Calculations with PET-OMAD-S in UPET are used to find at which pressure the lattice parameter c of WMoO6 (P4/mmm) equals 7.53 Å, within 0.01 Å. Calculations are available only at 0, 2.5, 5 and 7.5 GPa.

Starting at 2.5 GPa, the result is 7.57 Å. The value found up to this point is too high. Pressure usually shortens the lattice parameters, so the search moves to 5 GPa, where the result is 7.55 Å. Drawing a straight line through the last two results puts the target near 7.5 GPa. The run is made at 7.5 GPa, the nearest available setting, and gives 7.52 Å. That is close enough to the target of 7.53 Å, and the search stops here.